Which of 11 crystals of three elements has a band gap of 0.799 eV, within 0.100 eV? We calculate the band gap with HSE06 in VASP, one candidate at a time. These calculations use structures relaxed earlier with PBE. Already known for each candidate is the mean atomic mass, listed here:

| candidate | structure | mean atomic mass (u) |
|---|---|---|
| ZrWTe8 | P422 | 130 |
| CsKCl2 | P4/mmm | 61 |
| Ba3SiO | Pm-3m | 91 |
| La4Se3N2 | Pnnm | 91 |
| LiNbO3 | P4mm | 30 |
| AgHF2 | R-3m | 37 |
| Cd2HgTe3 | C222 | 135 |
| ZnCd3O4 | P-43m | 58 |
| ZnCdSe2 | P3m1 | 84 |
| Si5GeSn2 | Cmm2 | 56 |
| GaIn2As3 | P3m1 | 87 |

In crystals of three elements, a higher mean atomic mass usually comes with a smaller band gap, according to earlier results. The search relies on this.

The search begins with CsKCl2, whose band gap is 5.871 eV. That is too high, so the next candidate has a higher mean atomic mass: Cd2HgTe3, at 135 u. It gives 0.778 eV. The result matches the target of 0.799 eV within the tolerance. This is the crystal the search looks for.